### Biaxial strain in the (0001) plane needed for a given band gap in HfSiC2 (P3m1)

Calculations with TASK, run in GPAW, were used to find the biaxial strain in the (0001) plane that brings the band gap of HfSiC2 (P3m1) to 1.67 eV, allowing a deviation of 0.03 eV. Structural relaxation was done separately, with PBEsol, prior to the calculations reported here. Calculations for this entry are available only at -1.6, -0.8, 0, +0.8 and +1.6 %.

The search begins at -1.6 %, where the result is 1.51 eV. The opening run sat at the end of the available range and fell short of the target. Only one direction is left to try, so -0.8 % follows, with a result of 1.67 eV. With this the result falls inside the tolerance, so no further runs are needed.